Using r2SCAN+D4 in VASP 6.6.1, I looked for the biaxial strain in the (0001) plane at which the minimum direct gap of Ga2SeS (P6_3mc) equals 2.17 eV to within 0.02 eV. I could only run the calculations at -1.5, -1, -0.5 and 0 %, so the answer has to come from those settings.

I began with 0 %, which gives 1.79 eV. Because I had started at an extreme setting and fallen short, there was only one direction left to go. I moved to −1 % and obtained 2.04 eV. Drawing a straight line through the last two results, I expect the target near −1.52 %. I ran the closest available setting, −1.5 %, and got 2.18 eV. This falls within the tolerance, and I stopped there.